## Finding the strain along [100] under uniaxial stress at which W3Mo2Si10 (Fmmm) reaches a target density

Which strain along [100] under uniaxial stress gives W3Mo2Si10 (Fmmm) a density of 8.41 g/cm³, within 0.01 g/cm³? Runs with PBEsol in VASP are carried out until this is settled. Each run must use one of the following settings: 0, +1.5, +3 and +4.5 %.

Starting at 0 %, the value comes out as 8.50 g/cm³.

It is known that stretching a crystal usually lowers its density. With the present value too high, the search therefore continues with +3 %, and the result is 8.31 g/cm³.

A linear estimate from the last two runs places the target near +1.4 %. We therefore run at +1.5 %, the closest setting available, and obtain 8.40 g/cm³.

With this value the target of 8.41 g/cm³ is met within the tolerance, and the search is finished.